The task is to find one of 12 crystals of space group I-42d whose band gap is 0.19 eV, within 0.04 eV. The band gap is obtained from calculations with LDA in Quantum ESPRESSO, made for a single candidate at a time. Before these calculations were made, the structures had been relaxed with a different method, HSE06. Each candidate's mean atomic mass is known beforehand, as the following table shows.

| candidate | mean atomic mass (u) |
|---|---|
| MgGeAs2 | 61.7 |
| Ga2GeS | 61.0 |
| SrSiAs2 | 66.4 |
| Ga2SiS | 49.9 |
| CdSiAs2 | 72.6 |
| MgSiAs2 | 50.6 |
| AlCuTe2 | 86.4 |
| AlCuSe2 | 62.1 |
| GaCuTe2 | 97.1 |
| MgPbP2 | 73.4 |
| MgGeSb2 | 85.1 |
| AgInTe2 | 119.5 |

Earlier results for crystals of space group I-42d show that those with a higher mean atomic mass mostly have a smaller band gap. This guides the choice among the candidates.

We begin with SrSiAs2, for which the calculation gives 0.74 eV. The value is above the target, and the next candidate is therefore GaCuTe2, whose mean atomic mass of 97.1 u is higher. Its result is 0.18 eV. This is the crystal that was sought, and the search ends here.